This section finds the strain along [001] under uniaxial stress that gives AlP (zinc blende) a volume per atom of 21.021 Å³. The tolerance is 0.020 Å³. LAK calculations in VASP are used. The available settings are -1.5, 0, +1.5 and +3 %. No other settings can be run.

First run: −1.5 %, giving 20.647 Å³. The current result is too low. It is known that stretching a crystal usually gives it more volume. This points to 0 %, which gives 20.763 Å³. From a straight line through the last two points, the target lies at about +3.3 %. The run at +3 % gives 21.008 Å³. The result meets the target of 21.021 Å³ within the tolerance. The search ends after three runs.